Goal: an ionisation energy of 5.095 eV, to within 0.030 eV. The candidates are 10 films that contain arsenic. PBE calculations in VASP are run for one at a time.

From earlier calculations, we already have the mean nearest-neighbour distance for each candidate:

\begin{tabular}{lrrr}
\hline
candidate & crystal structure & film & mean nearest-neighbour distance (Å) \\
\hline
Al2Ga3Sb2As3(100) & I-4m2 & 8.4 Å & 2.5197 \\
AlGaInAs3(11-20) & P3m1 & 6.2 Å & 2.5038 \\
Mg2Sn2SbAs3(11-20) & – & 9 Å, Sb at the surface & 2.6168 \\
In3Sb2As(100) & I-4m2 & 9.2 Å & 2.7674 \\
Cd2AsBr(11-20) & P3m1 & 4.5 Å & 2.5991 \\
AlIn2As3(100) & I-4m2 & 8.5 Å & 2.5680 \\
GaInAsP(11-20) & R3m & 4.1 Å & 2.4095 \\
Al5As2P3(100) & Imm2 & 5.9 Å & 2.3799 \\
Al3Ga2As5(11-20) & R3m & 6.1 Å & 2.4697 \\
Ga5Sb4As(100) & Imm2 & 4.3 Å & 2.5688 \\
\hline
\end{tabular}

We can use a trend here. Earlier results for films that contain arsenic show that the ionisation energy is mostly lower where the mean nearest-neighbour distance is larger. This points to the next candidate.

The first candidate is GaInAsP(11-20). Its ionisation energy comes out at 5.333 eV. Too high. We move to a larger mean nearest-neighbour distance and pick AlGaInAs3(11-20) (2.5038 Å). The result is 5.113 eV. This is within the tolerance. It is the crystal we were looking for.